# Setting the volume per atom of La (hcp) by means of biaxial strain in the (0001) plane

The target is a volume per atom of 32.9 Å³ for La (hcp), with a tolerance of 0.1 Å³. The setting varied is the biaxial strain in the (0001) plane. Each run uses LDA in VASP. Calculations are available only at 0, +1, +2 and +3 %.

The starting point is +3 %. There the value is 33.7 Å³. A result that is too high calls for a change of setting. The change is chosen because stretching a crystal usually gives it more volume. +1 % is taken next. It yields 32.9 Å³. This value is close enough to the target. The search is complete.